For ZnCuRh4O8 (F-43m), the biaxial strain in the (111) plane giving a density of 7.03 g/cm³ within 0.01 g/cm³ is located by calculations with PBE in VASP. Calculations are available only at the following settings: -3.6, -2.4, -1.2 and 0 %.

A first calculation at -3.6 % gives 7.18 g/cm³.

It is known that stretching a crystal usually lowers its density. As the value was too high, the search moved to -2.4 %, and the result was 7.11 g/cm³.

From a straight line through the two latest runs, the target lies at about -1.0 %. The nearest setting available is -1.2 %. It gives 7.03 g/cm³.

This lies within the tolerance of the target value, and the search ends here.

Table of all runs, listed in the order in which they were carried out:

| strain (%) | density (g/cm³) |
|---|---|
| -3.6 | 7.18 |
| -2.4 | 7.11 |
| -1.2 | 7.03 |